## Matching a wanted formation energy within a set of crystals that contain zinc

Which of 10 crystals that contain zinc has a formation energy of -0.774 eV/atom, within 0.070 eV/atom? The formation energy is calculated for one candidate at a time, with PBE in SIESTA. Earlier calculations give the mean nearest-neighbour distance of each candidate. The table lists these values.

| candidate | mean nearest-neighbour distance (Å) |
|---|---|
| Zn3CdO4 (Pm) | 2.018 |
| MgZn2O3 (Cmc2_1) | 1.997 |
| CaZn3O4 (Pm) | 2.014 |
| TiZnCS (R3m) | 2.045 |
| ZnAl2O4 (spinel) | 1.943 |
| Zn4Se3O (Amm2) | 2.245 |
| Zn4AgPd3 (R-3m) | 2.689 |
| NaZn4Bi2 (R-3m) | 2.781 |
| Mg2Zn2Te3Se (Fmm2) | 2.630 |
| Zn2InPO2 (I4/mmm) | 2.230 |

We choose candidates using a trend in earlier results for crystals that contain zinc. In these, the formation energy is mostly higher when the mean nearest-neighbour distance is larger.

The first candidate is MgZn2O3. Its formation energy comes out at -1.981 eV/atom. This is too low, so the next candidate has a larger mean nearest-neighbour distance: Mg2Zn2Te3Se, with 2.630 Å. It gives -0.685 eV/atom. The result is above the target. The next choice is Zn4Se3O, with a smaller mean nearest-neighbour distance of 2.245 Å. It gives -0.736 eV/atom. This crystal is the one we looked for. The search ends here.